A screen of scandium-doped crystals that contain sulfur for a desired substitution energy

Among 8 scandium-doped crystals that contain sulfur, the search is for a crystal with a substitution energy of 0.4 eV, within 0.1 eV, and the candidates are taken one by one and calculated with PBE+D3(BJ) using GPAW.

Earlier calculations have already provided the change in volume per atom for every candidate, and these values are collected below.

| candidate | crystal structure | defect | change in volume (%) |
|---|---|---|---|
| HfS2 | CdI2 type | Sc-doped, +3% biaxial strain in the (0001) plane, cell of 27 atoms | -2.16 |
| MoTeS | Cm | Sc-doped, cell of 27 atoms | 1.23 |
| WMoTe2S2 | P3m1 | Sc-doped, cell of 24 atoms | 1.62 |
| VMoSeS3 | P3m1 | Sc-doped, cell of 24 atoms | 2.34 |
| TaNbSe2S2 | P-6m2 | Sc-doped, cell of 24 atoms | 1.53 |
| HfSnS4 | P2/m | Sc-doped, +1.5% biaxial strain in the (100) plane, cell of 24 atoms | -2.30 |
| HfNbS4 | P-3m1 | Sc-doped, cell of 24 atoms | -1.50 |
| W2Mo2Se5S3 | P3m1 | Sc-doped, cell of 36 atoms | 1.33 |

Previous results for scandium-doped crystals that contain sulfur suggest an opposing trend: where the change in volume per atom is larger, the substitution energy is mostly lower, and the search draws on this.

The search opens with Sc-doped VMoSeS3, for which the substitution energy comes to -0.3 eV. The result is too low, so a candidate with a smaller change in volume per atom is needed, and Sc-doped HfNbS4, at -1.50 %, gives 0.2 eV. Because the value is below the target, Sc-doped HfSnS4 is tried next, since its change in volume per atom of -2.30 % is smaller. It returns 0.4 eV. With this result, the crystal in question is identified as the one that was sought, after three runs in total.